Using PBEsol in GPAW 26.7.0, we calculate the electron affinity of 14 films with (010) faces one at a time until one reaches 5.304 eV, within 0.100 eV.

As a starting point, the following table gives the mean nearest-neighbour distance of each candidate, taken from earlier calculations.

```
candidate         crystal structure                     film  mean nearest-neighbour distance (Å)
CaF2(010)                      Pnma                    5.3 Å                                2.197
LiGaS2(010)                  Pna2_1                    3.9 Å                                2.236
Pt2GeCO2(010)                    Pc                   10.8 Å                                1.657
Ge2SnTe3(010)                    Cm                    4.2 Å                                2.773
PtGeO3(010)                      Cc                    5.9 Å                                1.869
ZnCdHgTe3(010)                 Imm2                    4.5 Å                                2.655
Sc2GeTe2Se2(010)               Imm2                    8.5 Å                                2.658
Ca2GeSn(010)                   Amm2                    4.6 Å                                2.878
Cd2SnO4(010)                   Pbam                   14.9 Å                                2.106
Al3As2P(010)                     Cc                    6.0 Å                                2.380
ZnCdSnO4(010)                     –  10 Å, Zn at the surface                                2.036
HfSiO4(010)                    Cmmm                    6.5 Å                                1.836
PbTe(010)                 NiAs type                   15.5 Å                                3.125
SrCaSi(010)                    Pnma                    7.3 Å                                2.948
```

Earlier results for films with (010) faces show that those with a larger mean nearest-neighbour distance mostly have a smaller electron affinity. This trend guides the choice among the candidates.

We begin with Al3As2P(010), for which the calculation gives 5.189 eV. As the value is too low, the next candidate should have a smaller mean nearest-neighbour distance. For LiGaS2(010), with 2.236 Å, the calculation gives 3.460 eV. The value for LiGaS2(010) went away from the target rather than toward it. Clearly the mean nearest-neighbour distance is not the whole story, and the search continues. Being below the target, this result leads us to Pt2GeCO2(010), which has a smaller mean nearest-neighbour distance of 1.657 Å. The calculation returns 5.677 eV. Fitting a straight line to the last two results places the target at a mean nearest-neighbour distance of about 1.754 Å. Among those left, HfSiO4(010) with 1.836 Å comes closest, and the calculation returns 5.278 eV. That crystal meets the target within the tolerance, so the search concludes here, having taken four runs.